Among 14 crystals that contain oxygen, the aim was a density of 6.18 g/cm³ to within 0.30 g/cm³. Each candidate was calculated in turn with PBE in CP2K 2026.2.

Below is the mean atomic mass of each candidate, which was known before the search.

| candidate | structure | mean atomic mass (u) |
|---|---|---|
| Ti2SnPb3O9 | Pmm2 | 65.34 |
| Li2GaRhO4 | P-3m1 | 31.31 |
| CaHfMoO6 | P312 | 45.61 |
| TiO2 | P6_422 | 26.62 |
| IrO2 | fluorite | 74.74 |
| Li2Mg2CO | R3m | 15.08 |
| SiSn3O8 | P2 | 42.68 |
| YGaO3 | C2/m | 41.33 |
| LiNbO3 | P4mm | 29.57 |
| SrTaNO2 | I4/mcm | 62.91 |
| KLaSn2O6 | Amm2 | 51.14 |
| SrCa3O4 | C2/m | 33.98 |
| RuWO4 | Cmmm | 58.15 |
| Ca2CuSbO4 | P4/mmm | 41.18 |

We relied on a trend seen earlier for crystals that contain oxygen, where those with a higher mean atomic mass mostly also had a higher density.

We started with CaHfMoO6, which gave 5.55 g/cm³. The value fell short of the target, so we moved to a higher mean atomic mass and took KLaSn2O6 (51.14 u), which gave 6.00 g/cm³. It met the target of 6.18 g/cm³, so no further crystals were examined.